Target: a band gap of 3.0 eV, within 0.2 eV, for one of 9 crystals of four elements. Calculations are done one at a time with GLLB-SC in GPAW. All calculations start from structures relaxed with PBEsol. For each candidate the table gives the mean atomic mass, which is known beforehand.

| candidate | mean atomic mass (u) |
|---|---|
| Al2SiGeO7 (Cm) | 24.2 |
| SrLi2SiO4 (P3_121) | 24.2 |
| SiGeSeS3 (P1) | 46.0 |
| Mg3CdTe3Se (Pmm2) | 80.9 |
| YScGaN3 (P3m1) | 40.9 |
| Ga5SbAs2P2 (Cm) | 68.2 |
| Mg3PbTe2Se2 (Cm) | 86.7 |
| BaSrZr2O6 (Amm2) | 50.3 |
| MgZn2SeS2 (I-4m2) | 49.7 |

Choice of candidate uses a trend from earlier results: among crystals of four elements, those with a higher mean atomic mass mostly have a smaller band gap.

For BaSrZr2O6, taken first, the band gap is 6.3 eV. Since the value is too high, a crystal with a higher mean atomic mass is chosen next. This is Mg3CdTe3Se, with 80.9 u, and it gives 3.2 eV. Close enough to 3.0 eV, so this crystal is the answer. Stopped after two runs.